## Search over the pressure for a target lattice parameter a of Ni3AgSn2Sb (Cm)

Calculations with SevenNet-l3i5 in SevenNet 0.13.0 were used to establish the pressure at which Ni3AgSn2Sb (Cm) attained a lattice parameter a of 11.929 Å, with a tolerance of 0.030 Å. The grid of settings comprised 0, 4, 8, 12 and 16 GPa only.

Starting at 12 GPa, we obtained 11.616 Å. The run so far had given a value that was too low. The next setting, 4 GPa, was taken on the side indicated because pressure usually shortens the lattice parameters. It yielded 11.920 Å. The value was within the tolerance, and the search was complete after two runs.